The search here runs through 13 crystals that contain lead, looking for a maximum zone-centre phonon frequency without LO shift of 272.1 cm⁻¹ within 20.0 cm⁻¹. Each candidate is calculated in turn with PBEsol, using VASP. As a starting point, here is the bulk modulus of each candidate from earlier calculations.

```
candidate,structure,bulk modulus (GPa)
PbCl2,Pnma,29
SrHf2PbO6,P4/mmm,178
CdPb2Te2S,P-3m1,53
MgPbS2,R-3m,68
SiSn2PbO8,Cmmm,193
HgPb2TeS2,P3m1,27
SnPbC2,P3m1,115
In3Pb,Cmmm,45
WPbO4,I4_1/a,75
Pb2SeS,C2/m,57
Sn2PbC3,P3m1,117
Pb2TeS,R-3m,52
Si3Pb,Fmm2,61
```

Earlier results for crystals that contain lead show that those with a higher bulk modulus mostly have a higher maximum zone-centre phonon frequency without LO shift as well, which helps guide the choice. A calculation for SrHf2PbO6 opens the search and yields 789.1 cm⁻¹. Since the value is above the target, WPbO4 follows, its bulk modulus of 75 GPa being lower. It returns 895.2 cm⁻¹. Here WPbO4 goes the wrong way, which shows that bulk modulus is not the whole story. The search continues. Since the value is above the target, HgPb2TeS2 follows, its bulk modulus of 27 GPa being lower. It returns 217.7 cm⁻¹. By a linear estimate from the last two results, the target lies near a bulk modulus of 31 GPa. The closest remaining candidate is PbCl2, at 29 GPa, which yields 219.7 cm⁻¹. Since the value is below the target, In3Pb follows, its bulk modulus of 45 GPa being higher. It returns 108.1 cm⁻¹. That result for In3Pb does not fit the rule of thumb, showing that more than bulk modulus is at play. More candidates remain to be tried. Since the value is below the target, MgPbS2 follows, its bulk modulus of 68 GPa being higher. It returns 260.8 cm⁻¹. This crystal fits, and the search ends here.